Calculations with PBEsol (Quantum ESPRESSO 7.5) are used to find the biaxial strain in the (0001) plane that brings the density of Si (P6_3/mmc) to 2.24 g/cm³, within 0.01 g/cm³. Calculations are available only at the following settings: 0, +1.2, +2.4 and +3.6 %.

At 0 %, the initial calculation yields 2.33 g/cm³.

It is known that stretching a crystal usually lowers its density. As the value so far is too high, the search moves to +2.4 %, which gives 2.24 g/cm³. This meets the target of 2.24 g/cm³ within tolerance, and the search stops.